TaNbN (P31m): which share of N replaced by C gives a lattice parameter a of 5.4066 Å, to within 0.0050 Å? Calculations with PET-MAD-S 1.6 in UPET should answer this. Possible settings for the runs: 0, 33.3, 66.7 and 100 % only.

Began at 33.3 % and got 5.3513 Å. Since the value is too low and one run cannot show the trend, a run at 66.7 % follows. It gives 5.3867 Å. The last two runs, joined by a straight line, meet the target at roughly 85 %. Using 100 %, the nearest available, gives 5.4086 Å. This is close enough to 5.4066 Å, so the search ends here, after three runs.